Among 10 crystals of space group P4/mmm, we look for a Debye temperature of 356 K within 10 K. Candidates are run one after another, with PET-OMat-S in UPET 0.3.1.

We already have the volume per atom of every candidate from earlier calculations. The table shows them.

\begin{tabular}{lr}
\hline
candidate & volume per atom (Å³) \\
\hline
Y2CoAg & 21.450 \\
TiTaW2 & 16.595 \\
Mn5Co4Pt & 12.345 \\
Al2RhIr & 13.607 \\
Al7Cu2Ru5 & 13.490 \\
Al4Ni3Ru & 12.432 \\
Co6WMo & 11.527 \\
InCu2Au & 15.798 \\
Ti2AlCo & 14.739 \\
W2MoO9 & 14.206 \\
\hline
\end{tabular}

In crystals of space group P4/mmm, a lower Debye temperature mostly goes with a larger volume per atom, according to earlier results. This guides the search.

1. We calculate InCu2Au first and get 214 K.
2. This is too low, so we pick a crystal with a smaller volume per atom: Al7Cu2Ru5, at 13.490 Å³. It gives 494 K.
3. From the last two results, a straight line gives about 14.628 Å³ for the volume per atom. We take Ti2AlCo (14.739 Å³) and get 381 K.

No crystal was found. The wanted volume per atom should fall between 14.739 Å³ and 15.798 Å³, going by the results and the rule behind the search. None of the remaining candidates falls there. Ti2AlCo came closest, with 381 K. The target was 356 K.